Finding the pressure that gives TaVS5 (I4mm) a chosen density

Here the pressure serves as the setting to be tuned. The goal is a density of 3.026 g/cm³ for TaVS5 (I4mm), within 0.006 g/cm³, as calculated with PBEsol in CP2K. Only the settings 0, 0.5, 1 and 2 GPa are accessible in the calculations.

A first calculation is made at 0 GPa. It yields 3.000 g/cm³. It is known that pressure raises the density. With the current value too low, this fixes the side on which the next setting lies. The run at 1 GPa gave 3.056 g/cm³. A linear estimate puts the target at roughly 0.46 GPa. The nearest setting, 0.5 GPa, gives 3.027 g/cm³. The result meets the target of 3.026 g/cm³ within the tolerance. No further run is needed, and the search ends after three runs.